### Locating the biaxial strain in the (11-20) plane at which In3Ni2 (P-3m1) attains a given density

Calculations with MACE-MPA-0 in MACE 0.3.16 are used to locate the biaxial strain in the (11-20) plane at which the density of In3Ni2 (P-3m1) reaches 8.348 g/cm³ to within 0.007 g/cm³. Runs are limited to 0, +0.5, +1 and +1.5 %, and no intermediate settings are available.

A first calculation is made at +1 % and gives 8.298 g/cm³.

Physically, stretching a crystal usually lowers its density. As the value so far is too low, the next run was made with 0 %, which yields 8.396 g/cm³.

The last two results define a straight line that meets the target at about +0.49 %. At +0.5 %, the nearest setting available, the value is 8.347 g/cm³.

The target value is thus reached within the tolerance, and the search ends at this point.